Selecting one of the crystals of space group I4/mmm by its volume per atom

The question was which of 12 crystals of space group I4/mmm had a volume per atom of 13.4 Å³, within 0.3 Å³. The volume per atom was calculated with PBEsol in the unnamed code, one candidate at a time. The values of the mean atomic mass, known in advance for each candidate, are collected below.

| candidate | mean atomic mass (u) |
|---|---|
| TaSi3 | 66.30 |
| Al3V | 32.97 |
| CsC2O2 | 37.79 |
| Ga | 69.72 |
| Ta2O5 | 63.13 |
| CuSn3 | 104.92 |
| As | 74.92 |
| CaFe2As2 | 60.32 |
| AlNi3 | 50.77 |
| Si | 28.09 |
| H | 1.01 |
| ScCu2 | 57.35 |

Previous results had indicated that, among crystals of space group I4/mmm, a higher mean atomic mass usually meant a larger volume per atom, and candidates were chosen with this in view. A first calculation, for Ta2O5, gave a volume per atom of 18.8 Å³. Too high a value led to Si, whose mean atomic mass of 28.09 u was lower. The calculation gave 21.2 Å³. The calculation for Si went against the rule of thumb and led away from the target. Evidently more than the mean atomic mass mattered. The search went on. Since the result was too high, the search moved to H, a crystal with a lower mean atomic mass of 1.01 u. Its value was 13.6 Å³. With this, the crystal in question had been found, and the search concluded.